The task is to pick out, from 10 crystals with the half-Heusler structure, one that has a heat capacity at 300 K of 24.0 J/(K·mol of atoms) within 0.1 J/(K·mol of atoms). We calculate the heat capacity at 300 K for a single candidate at a time with PET-OMAD-S, run in UPET.

We can draw on earlier calculations here, since they give the volume per atom of every candidate. The table that follows summarizes them.

\begin{tabular}{lr}
\hline
candidate & volume per atom (Å³) \\
\hline
HfNiSi & 15.676 \\
ZrNiSn & 18.619 \\
ZrPdSi & 18.279 \\
ScAuSi & 19.107 \\
ScNiBi & 19.518 \\
TaFeSb & 17.023 \\
CaAuBi & 26.675 \\
ScAuGe & 19.835 \\
ScAuSn & 21.999 \\
TiNiGe & 14.585 \\
\hline
\end{tabular}

Earlier work on crystals with the half-Heusler structure shows a trend that helps here, since a larger volume per atom tends to come with a higher heat capacity at 300 K. Following this trend, we can pick the next candidate more sensibly.

1. We begin with HfNiSi, whose heat capacity at 300 K comes out as 22.7 J/(K·mol of atoms).
2. To bring the value up toward the target, we pick a crystal with a larger volume per atom, namely ScAuSn with 21.999 Å³. It yields 24.2 J/(K·mol of atoms).
3. A linear estimate from the last two results gives a volume per atom of about 21.156 Å³. The closest remaining candidate is ScAuGe, at 19.835 Å³. The result is 23.9 J/(K·mol of atoms).

With this result we have found the crystal we were after, and no further calculations are needed. In total, the search for 24.0 J/(K·mol of atoms) took three runs.